**Which strain along [100] under uniaxial stress brings HfGeSn2O8 (Cmm2) to the desired transverse strain**

At which strain along [100] under uniaxial stress does the transverse strain of HfGeSn2O8 (Cmm2) reach 0.322 %, within 0.050 %? To answer this I ran calculations with MACE-MPA-0 in MACE. Please keep in mind that the runs are restricted to -3, -1.5, +1.5 and +3 %.

The calculation at +3 %, the first of the series, gave -0.473 %. With the result too low, I relied on the fact that a crystal that is stretched in one direction usually shrinks across it. That points towards +1.5 %, which gave -0.255 %. The last two runs, joined by a straight line, suggest about -2.5 %. At -3 %, the nearest setting available, the result was 0.623 %. On a straight line through the two latest runs, the target falls at about -1.5 %. The run at -1.5 %, the closest available, gave 0.293 %. With this result the target is met within the tolerance, after four runs.

I have collected all of these runs in the following table, in chronological order.

```
strain (%)  transverse strain (%)
3                          -0.473
1.5                        -0.255
-3                          0.623
-1.5                        0.293
```